Screening of crystals that contain zinc for a specified formation energy

Which of the 10 crystals that contain zinc has a formation energy of −0.568 eV/atom, within 0.070 eV/atom? To answer this, candidates were calculated one after another with PBE in GPAW.

Earlier calculations provide the mean nearest-neighbour distance of each candidate. These are collected in the following table.

| candidate | mean nearest-neighbour distance (Å) |
|---|---|
| MgZnO2 (Pmmn) | 2.133 |
| Zn2Bi (P6/mmm) | 2.760 |
| Zn2CdTeSe2 (P3m1) | 2.561 |
| MgZnCdSe3 (P3m1) | 2.552 |
| Zr2Zn (I4/mmm) | 2.926 |
| Zn3Ga2Pt3 (Pmm2) | 2.635 |
| Ba2ZnTeO6 (Fm-3m) | 2.169 |
| Ca2ZnCdO4 (P4/mmm) | 2.347 |
| Zn3TeSe2 (Imm2) | 2.511 |
| ZnCdGe2O6 (R3) | 1.953 |

The selection relied on a trend seen in earlier results for crystals that contain zinc, in which a larger mean nearest-neighbour distance usually accompanies a higher formation energy. We began with Zn3Ga2Pt3, for which the formation energy was calculated to be −0.374 eV/atom. The result lies above the target. The next candidate, Zn2CdTeSe2, has a smaller mean nearest-neighbour distance (2.561 Å) and gave −0.581 eV/atom. This crystal thus satisfies the target of −0.568 eV/atom and concludes the search.